**Ba2PCl (R-3m): reaching a target density by varying the biaxial strain in the (10-10) plane**

The task is to find the biaxial strain in the (10-10) plane at which Ba2PCl (R-3m) has a density of 3.947 g/cm³. A deviation of 0.010 g/cm³ is allowed. Each run uses AM05 in SIESTA. The calculations can be done only at -1.5, 0, +1.5 and +3 %.

A first run at +3 % gives 3.873 g/cm³. The result so far is too low. We know that stretching a crystal usually lowers its density. So the next run uses 0 %. It gives 4.026 g/cm³. A straight line through the last two runs reaches the target at about +1.5 %. The nearest available setting is +1.5 %. It gives 3.948 g/cm³. At +1.5 %, the result is 3.948 g/cm³. This lies within the tolerance. The search ends after three runs.